## Screening crystals with the cubic perovskite structure by maximum zone-centre phonon frequency without LO shift

There are 8 candidates, all crystals with the cubic perovskite structure. The goal is a maximum zone-centre phonon frequency without LO shift of 460 cm⁻¹, with a tolerance of 10 cm⁻¹. Calculations use PBEsol in VASP 6.6.1, one crystal at a time.

Earlier calculations supply the volume per atom for each candidate. The table below gives them.

| candidate | volume per atom (Å³) |
|---|---|
| LaAlSe3 | 23.237 |
| SrTaO3 | 13.021 |
| KMgCl3 | 24.099 |
| ZnTlF3 | 13.957 |
| LiCdCl3 | 26.847 |
| KMgH3 | 12.561 |
| MoPbO3 | 12.559 |
| BaWO3 | 13.033 |

Among crystals with the cubic perovskite structure, a larger volume per atom mostly goes with a lower maximum zone-centre phonon frequency without LO shift. Earlier results show this. The choice of candidate follows it. The search starts with SrTaO3. The result is 646 cm⁻¹. Too high. ZnTlF3, with a larger volume per atom of 13.957 Å³, comes next. It yields 369 cm⁻¹. Fitting a straight line to the last two points gives a volume per atom of about 13.650 Å³. BaWO3, at 13.033 Å³, is the nearest match left. It yields 601 cm⁻¹. The search ends without a match. Based on the results so far and the rule that guided the search, the wanted crystal should have a volume per atom between 13.033 Å³ and 13.957 Å³. No untried candidate falls in that range. The closest result was that of ZnTlF3, at 369 cm⁻¹.